### A target density among crystals of space group R-3c

We're looking through 15 crystals of space group R-3c for a density of 4.283 g/cm³, with a tolerance of 0.300 g/cm³. The density of each candidate is calculated with PBE in VASP 6.6.1 as we go.

Each candidate comes with a known mean atomic mass:

```
candidate  mean atomic mass (u)
K3S2                      36.28
Cd2P3                     63.55
LiNbO3                    29.57
W3C2                     115.11
Bi2Se3                   130.97
Ga2As3                    72.84
Sr3O2                     58.97
CaPtS3                    66.27
Hf2Br3                   119.34
Ge2Se3                    76.43
Cd2Te3                   121.52
Cd2O3                     54.56
Ta3I2                    159.33
Sr3Cl2                    66.75
MgGeSe3                   66.77
```

Earlier results for crystals of space group R-3c show that those with a higher mean atomic mass mostly have a higher density, so we use that to choose.

We start with Ga2As3, whose density comes out as 5.234 g/cm³. The result exceeds the target, and the search turns to a lower mean atomic mass. The choice is Cd2P3, at 63.55 u, which yields 4.870 g/cm³. Drawing a straight line through these two points, the target falls near a mean atomic mass of 48.57 u. Closest among the remaining crystals is Cd2O3 (54.56 u), which gives 7.476 g/cm³. That didn't go as expected. With Cd2O3 we landed further from the target, so clearly the mean atomic mass isn't all that matters. A lower mean atomic mass should bring the value down, so LiNbO3 is chosen, with 29.57 u. Its result is 4.534 g/cm³. That matches 4.283 g/cm³, so the search ends here after four runs.